### LiF (rock salt): share of Li replaced by Na for a specified density

At which share of Li replaced by Na does LiF (rock salt) have a density of 2.697 g/cm³, within 0.006 g/cm³? This is determined with SevenNet-0+D3(BJ) calculations in SevenNet 0.13.0. The available settings are limited to 0, 12.5, 62.5, 75 and 100 %. No other values can be run.

The first run, at 62.5 %, gives 2.738 g/cm³. The value is above target. To find the direction, the next run is at 75 %: 2.744 g/cm³. Wrong direction. A run at 12.5 %, on the other side, gives 2.695 g/cm³. The target is met within the tolerance, which ends the search. Exactly 2.697 g/cm³ corresponds to roughly 14.8 %, by interpolation between the runs.